**Locating a crystal with a specified degree of spin polarisation near the Fermi level among crystals that contain cobalt**

Which of the 9 crystals that contain cobalt has a degree of spin polarisation near the Fermi level of 20.6 %, to within 3.0 %? The degree of spin polarisation near the Fermi level is calculated for one candidate at a time with TM in VASP.

The candidates, with their known values of mean atomic mass, are as follows.

| candidate | structure | mean atomic mass (u) |
|---|---|---|
| CoCu | CsCl type | 61.24 |
| MnAlCo2 | Heusler | 49.95 |
| Fe2CoSn | F-43m | 72.33 |
| NbCo2Ir | Heusler | 100.75 |
| CoNi | CsCl type | 58.81 |
| NbAlCo2 | Heusler | 59.44 |
| FeCo | CsCl type | 57.39 |
| MnCo2Si | Heusler | 50.22 |
| NbCo2Pt | Heusler | 101.46 |

The choice of candidate is guided by earlier results for crystals that contain cobalt: in these, the mean atomic mass and degree of spin polarisation near the Fermi level mostly move in opposite directions, so a higher mean atomic mass points to a lower degree of spin polarisation near the Fermi level.

1. We begin with MnCo2Si, which gives 100.0 %.
2. The result lies above the target. We therefore move to a higher mean atomic mass and try NbCo2Pt (101.46 u), which gives 22.7 %.

That matches the target within the tolerance, and the search stops.